Which of 12 films with (110) faces has an ionisation energy of 4.4 eV within 0.1 eV? Candidates are calculated one after the other with PBEsol in VASP.

Values of band gap for each candidate, from earlier calculations, are listed below.

```
candidate,crystal structure,film,band gap (eV)
SnS2(110),I-42d,10.2 Å,1.522
Pb4TeSe2S(110),P4mm,15.4 Å,0.360
HfSnS4(110),Imma,10.3 Å,1.137
AlAs(110),zinc blende,8.0 Å,1.045
NaC(110),I4_1/acd,11.8 Å,3.102
SnSeS(110),Imma,13.3 Å,0.424
GeSnTe2(110),P4/mmm,6.1 Å,0.348
InBi(110),zinc blende,9.5 Å,0.201
Cs2PtF6(110),Fm-3m,6.3 Å,2.746
GaAlN2(110),P4/mmm,14.5 Å,0.732
Si2N2O(110),Cmc2_1,14.1 Å,3.744
Pb3TeSe2(110),P2/m,7.6 Å,0.686
```

In earlier results for films with (110) faces, band gap and ionisation energy mostly increase together. Candidates are chosen accordingly.

The first candidate is GeSnTe2(110). Its ionisation energy comes out as 4.0 eV. Too low. Moving to a larger band gap, the next run is Pb3TeSe2(110) (band gap 0.686 eV), with a result of 4.9 eV. The linear estimate is a band gap of about 0.498 eV. Among the candidates not yet calculated, SnSeS(110) is closest with 0.424 eV. It gives 5.8 eV. SnSeS(110) moved the result away from the target. The band gap is evidently an incomplete guide, and the search continues. Since the value is above the target, Pb4TeSe2S(110) is chosen next for its smaller band gap of 0.360 eV. It yields 4.4 eV. The result matches the target, which identifies this crystal as the one sought and ends the search.